At which thickness of a film with (100) faces does the electron affinity of HfO2 (P4_2/nmc) come to 1.594 eV, within 0.002 eV? We answer this with HSE06@PBE runs in GPAW 26.7.0. We take structures that were relaxed beforehand with PBEsol, not with the method of these calculations. The only settings we can calculate are 3.6, 5.3, 7.1 and 8.9 Å.

The run at 7.1 Å gives 1.457 eV. Too low so far, and the direction is unclear from a single run. We add a run at 8.9 Å: 1.361 eV. The last change takes us further off. A run at 5.3 Å, on the other side, yields 1.593 eV. That lies close enough to 1.594 eV, and the search ends after three runs.